At which biaxial strain in the (001) plane does the volume per atom of SiO2 (rutile) reach 7.712 Å³, within 0.040 Å³? Calculations with PET-OMat-S in UPET answer this. The choice of setting is restricted to -3, -1.5, 0, +1.5 and +3 %.

The search begins at 0 %, giving 8.050 Å³. So far the value is too high, and stretching a crystal usually gives it more volume. This points to -3 %, which gives 7.706 Å³. The target 7.712 Å³ is met within the tolerance, which ends the search after two runs.